Which of 14 crystals of space group R32 has a band gap of 3.57 eV, within 0.10 eV? We calculate the band gap one candidate at a time with SCAN in VASP. The crystal structures were relaxed beforehand with PBEsol.

Below, each candidate is listed with its mean atomic mass, which we already know.

```
candidate  mean atomic mass (u)
Pb5Bi                    207.50
ScAlO3                    23.99
AlInS3                    47.60
LaSc2SbO6                 44.66
ScIn3O6                   48.54
TiAlO3                    24.57
LaRu2SbO6                 55.88
LaAl2PbO6                 49.61
CrWMoN3                   62.30
RbLiTa2O6                 55.03
TaNb2C3                   67.13
AlIn3O6                   46.74
CrAlWN3                   50.81
MgGeO3                    28.99
```

Earlier results give us a hint for crystals of space group R32. Those whose mean atomic mass is higher mostly have a band gap that is smaller, so we pick candidates with that in mind. Our first calculation is for AlInS3, and it gives a band gap of 2.14 eV. Too low. We move to ScAlO3, whose mean atomic mass is lower at 23.99 u, and get 5.04 eV. A straight line through the last two results puts the target at a mean atomic mass of about 35.96 u. Of the crystals left, MgGeO3 comes nearest, at 28.99 u, and gives 3.60 eV. That meets the target of 3.57 eV, and this crystal is the one we were after.